Which of 11 crystals of space group C2/m that contain nitrogen has a minimum direct gap of 0.93 eV, within 0.05 eV? The minimum direct gap is calculated for one candidate at a time with LDA in VASP.

Earlier calculations give the volume per atom for each candidate. They are listed below.

| candidate | volume per atom (Å³) |
|---|---|
| Sc3AlIn2N6 | 10.972 |
| Y6ScInN8 | 13.402 |
| YScInN3 | 12.463 |
| ScGaInN3 | 10.910 |
| Li2TaSbN4 | 10.465 |
| La2Sc2InN5 | 13.864 |
| Sc2AlN3 | 10.069 |
| Y6ScGaN8 | 13.055 |
| Sc3Ga2N5 | 10.320 |
| ScAlInN3 | 10.612 |
| Li2TaNbN4 | 9.976 |

For crystals of space group C2/m that contain nitrogen, earlier results link volume per atom and minimum direct gap. A larger volume per atom usually comes with a smaller minimum direct gap. The next candidate is chosen on this basis. The first calculation, for ScAlInN3, gives 2.54 eV. The result lies above the target. Next is La2Sc2InN5, with a larger volume per atom of 13.864 Å³. It gives 0.86 eV. Joining the last two results with a straight line gives a target volume per atom of about 13.729 Å³. Next is Y6ScInN8, the closest left at 13.402 Å³. It gives 0.63 eV. The result for Y6ScInN8 moved away from the target, against the rule of thumb. So the volume per atom is not all that counts. The search goes on. Since the value falls short of the target, the next candidate should have a smaller volume per atom. This is YScInN3, at 12.463 Å³, which yields 0.94 eV. YScInN3 gives 0.94 eV, which meets the target of 0.93 eV. The search needed four runs.